To find the biaxial strain in the (001) plane that gives Zn5Pt3 (Pmm2) a density of 12.657 g/cm³ (within 0.010 g/cm³), we ran a series of MACE-MPA-0 calculations in MACE. Only the settings -0.75, 0, +0.75 and +1.5 % can be used here, so any value in between has to be judged from these runs.

Run 1 is at 0 % and yields 12.847 g/cm³. At this point the result is too high. It is known that stretching a crystal usually lowers its density. Following that, the next run uses +1.5 %, and the value there is 12.658 g/cm³. That result is close enough to the target, and the search ends.